Finding the biaxial strain in the (100) plane that gives Ti2Fe4SnC (P4/mmm) a target mean nearest-neighbour distance

At which biaxial strain in the (100) plane does the mean nearest-neighbour distance of Ti2Fe4SnC (P4/mmm) reach 2.315 Å, within 0.004 Å? Calculations with LDA in VASP 6.6.1 answer this. Calculations can only be carried out at the following settings: -3.6, -2.4, -1.2 and 0 %.

We start at 0 %. The result is 2.397 Å.

It is known that stretching a crystal usually moves its atoms apart. Since the value so far is too high, this points the search toward -2.4 %, and that setting gives 2.341 Å.

From a straight line through the two latest points, the target should be near -3.5 %. At -3.6 %, the nearest possible setting, we get 2.313 Å.

That result is close enough to 2.315 Å, and the search stops after three runs.